The biaxial strain in the (111) plane is sought at which WO3 (ReO3 type) has a minimum direct gap of 2.14 eV, within 0.02 eV, using calculations with TASK in VASP 6.6.1. The crystal structures had been relaxed beforehand with HSE06. Calculations are available only at 0, +1.2, +2.4 and +3.6 %.

Starting at 0 %, the result is 2.45 eV. The first run, at the extreme end of the available settings, gives a value above the target, so only the settings on one side remain. The next is +2.4 %, which gives 2.24 eV.

A linear estimate from the last two runs puts the target near +3.5 %. The closest setting available is +3.6 %, which gives 2.13 eV. This lies within the tolerance, and the search ends after three runs.